Here is our question. At which thickness of a film with (11-20) faces does the ionisation energy of KBrO3 (R3m) reach 7.55 eV, within 0.01 eV? We answer it with HSEsol calculations in VASP. All structures had been relaxed in advance. That relaxation used PBEsol, a different method. Keep in mind that only a few settings are available. They are 5.9, 8.9, 11.8 and 14.8 Å.

We begin at 11.8 Å. The first run gives 7.62 eV. This value is too high. One run does not tell us which way to go. So we make a second run at 14.8 Å, which gives 7.54 eV. This result is within the tolerance. No more runs are needed.